At what biaxial strain in the (001) plane does Al2SbAs (F-43m) arrive at a volume per atom of 25.790 Å³, give or take 0.020 Å³? The search below answers this with PBEsol calculations in VASP. Runs are available at -1.5, -1, -0.5 and 0 % and at no other settings.

The search begins at 0 %, where the result is 26.047 Å³. It is known that stretching a crystal usually gives it more volume. Since the value found so far is too high, the search shifts accordingly to -1 %, where the result is 25.783 Å³. This is within the tolerance of the target value, so no further runs are needed.